Biaxial strain in the (111) plane required for a target in-plane stress of BaTiO3 (cubic perovskite)

The biaxial strain in the (111) plane is sought at which BaTiO3 (cubic perovskite) has an in-plane stress of -8.60 GPa within 0.80 GPa. Each run is a rigid-ion Morse calculation in LAMMPS 22 Jul 2025. The accessible settings are limited to -2, -1, +1 and +2 %.

The search begins at -1 %, giving -3.96 GPa. Because more stretching needs more tensile stress, a value that is too high calls for a move to -2 %. That setting gives -8.30 GPa. This meets the target within the tolerance, and no further runs are needed.